Question: at which biaxial strain in the (110) plane does the volume per atom of CdTe (rock salt) reach 27.69 Å³, within 0.04 Å³? We answer this with r2SCAN calculations in VASP. Only the settings -1.5, -0.75, 0, +0.75 and +1.5 % are available for runs.

Starting point: 0 %. This gives 28.15 Å³.

The search stands at a value that is too high. It is known that stretching a crystal usually gives it more volume. Following that, the next setting is -0.75 %. It gives 27.94 Å³.

From a linear estimate, the target lies at about -1.64 %. We pick -1.5 %, the nearest available setting, and get 27.71 Å³.

That is close enough to 27.69 Å³. We stop after three runs.